### How a crystal with a target minimum direct gap is picked out from sheets that contain sulfur

Among 14 sheets that contain sulfur, the one with a minimum direct gap of 2.301 eV is to be found, to within 0.050 eV. The candidates are calculated one at a time in GPAW with r2SCAN.

Earlier calculations have provided the mean nearest-neighbour distance of all candidates. They are collected in the following table.

```
candidate	mean nearest-neighbour distance (Å)
Ge2Sb2S5	2.675
PdS2	2.174
PbS	2.656
Al6Te3SeS2	2.456
GeBiSbS4	2.666
Al3Se2S	2.395
Sc2Ge2S5	2.594
ScSbS3	2.602
GaGe2SbS5	2.592
ZrHfSn2S8	2.542
Sc2Sn2S5	2.685
Ga6Te3SeS2	2.454
Sc2Pb2S5	2.712
NbS2I2	2.494
```

In earlier results for sheets that contain sulfur, crystals with a larger mean nearest-neighbour distance mostly showed a smaller minimum direct gap. Candidates are therefore picked with this trend in mind.

The first candidate is ZrHfSn2S8, for which a minimum direct gap of 1.908 eV is obtained. This result is too low, so a crystal with a smaller mean nearest-neighbour distance is chosen next: Ga6Te3SeS2, whose mean nearest-neighbour distance is 2.454 Å. It gives 1.983 eV. A smaller mean nearest-neighbour distance should bring the value up, so Al3Se2S is chosen, with 2.395 Å. Its result is 2.323 eV. This result lies within the tolerance, and the search among the crystals is stopped here after three runs.